Using r2SCAN+rVV10 in the unnamed code, I calculate the electron affinity of one candidate at a time, looking among 12 films with (11-20) faces for a value of 3.668 eV within 0.050 eV. The crystal structures were relaxed beforehand with PBEsol. Known band gaps from earlier calculations, one per candidate:

| candidate | crystal structure | film | band gap (eV) |
|---|---|---|---|
| CdHg4Te4Se(11-20) | R3m | 4.6 Å | 1.62 |
| CaFeSO(11-20) | P6_3mc | 3.7 Å | 1.08 |
| Zn3Hg2S5(11-20) | – | 8 Å, S at the surface | 1.83 |
| AlInAsP(11-20) | R3m | 4.1 Å | 2.18 |
| Zn3Hg2SeS4(11-20) | – | 8 Å, Se at the surface | 1.80 |
| GeSnPb3C3(11-20) | P3m1 | 7.9 Å | 0.41 |
| Al2GaSb3(11-20) | P3m1 | 10.9 Å | 0.68 |
| La3YO6(11-20) | P3m1 | 7.7 Å | 3.22 |
| AlIn4As2P3(11-20) | R3m | 8.3 Å | 1.53 |
| GaIn3AsN3(11-20) | P3m1 | 3.6 Å | 1.63 |
| In3AsPN(11-20) | P3m1 | 6.0 Å | 0.73 |
| Zn3Hg2TeS4(11-20) | – | 8 Å, Te at the surface | 1.86 |

Within films with (11-20) faces, earlier results link a larger band gap to a smaller electron affinity in most cases. I let this steer the search. I start with Zn3Hg2S5(11-20), which gives 4.284 eV. Above the target, so the next candidate should have a larger band gap. AlInAsP(11-20), at 2.18 eV, gives 3.622 eV. That puts it within the tolerance of the target, so this is the crystal sought, found after two runs.